Finding the biaxial strain in the (001) plane that gives BiCl3 (ReO3 type) the wanted minimum direct gap

The task is to find out at which biaxial strain in the (001) plane the minimum direct gap of BiCl3 (ReO3 type) equals 1.29 eV, within 0.01 eV, using calculations with PBE in VASP 6.6.1. Only the settings -2, -1, 0, +1 and +2 % can be used for the runs, so we have to pick from this list.

The calculation at 0 % comes first and gives 1.25 eV. Since the value is too low and we do not yet know which way to go, we add a run at +1 %, which gives 1.27 eV.

A linear estimate based on the last two runs points to about +2.0 %. At +2 %, the nearest available setting, the result is 1.29 eV. We have hit the target of 1.29 eV closely enough, so no more runs are needed. In total the search took three runs.